What we set out to find was the pressure that brought the volume per atom of Mg5ZnO6 (Cmmm) to 9.260 Å³ within 0.030 Å³, using rigid-ion Morse calculations in LAMMPS 22 Jul 2025. Only the settings 0, 4, 8 and 12 GPa are admissible for the calculations.

At 0 GPa, the starting point, the calculation gave 9.449 Å³. At this point the value was too high. We knew that pressure lowers the volume per atom, so we moved to 8 GPa, which gave 9.060 Å³.

The linear estimate from the last two runs put the target at about 3.9 GPa, so we went to 4 GPa, the nearest available setting. That gave 9.242 Å³. So we had hit the target within the tolerance and stopped.